A target density among crystals that contain gallium

LDA calculations in CP2K 2026.2 are run on 12 crystals that contain gallium, one at a time, until one shows a density of 5.62 g/cm³ within 0.10 g/cm³. The mean atomic mass of each candidate is already known:

<table>
<tr><th>candidate</th><th>structure</th><th>mean atomic mass (u)</th></tr>
<tr><td>Ga5InN6</td><td>Cm</td><td>45.6</td></tr>
<tr><td>Cr3GaP</td><td>Pm-3m</td><td>51.3</td></tr>
<tr><td>ZnAlGaSe4</td><td>I-4</td><td>68.3</td></tr>
<tr><td>Ga2In4As5P</td><td>Cm</td><td>83.7</td></tr>
<tr><td>GaInSb2</td><td>C222</td><td>107.0</td></tr>
<tr><td>AlGaSbAs</td><td>Pm</td><td>73.3</td></tr>
<tr><td>Al4GaInN6</td><td>Cm</td><td>31.4</td></tr>
<tr><td>AlGa5Sb6</td><td>P31m</td><td>92.2</td></tr>
<tr><td>AlGaIn2Se6</td><td>P-6m2</td><td>80.0</td></tr>
<tr><td>GaIn2Bi3</td><td>I-4m2</td><td>154.4</td></tr>
<tr><td>AlGaIn2As2P2</td><td>Pm</td><td>67.3</td></tr>
<tr><td>Ga6AsP2N3</td><td>P3m1</td><td>49.8</td></tr>
</table>

Earlier calculations on crystals that contain gallium show mean atomic masses and densities rising mostly together: a higher mean atomic mass tends to come with a higher density. The search relies on this. We begin with Ga6AsP2N3. Its density comes out as 5.31 g/cm³. Since the value falls short of the target, we pick AlGaIn2As2P2, with a higher mean atomic mass of 67.3 u. Its result is 4.77 g/cm³. AlGaIn2As2P2 goes against the rule of thumb, since its result lies further from the target. The mean atomic mass alone does not decide the outcome. Since the value falls short of the target, we pick GaInSb2, with a higher mean atomic mass of 107.0 u. Its result is 7.26 g/cm³. The last two results, joined by a straight line, point to a mean atomic mass of roughly 80.9 u. Among those left, AlGaIn2Se6 is closest at 80.0 u, and its result is 5.57 g/cm³. The result meets the target, so this crystal ends the search.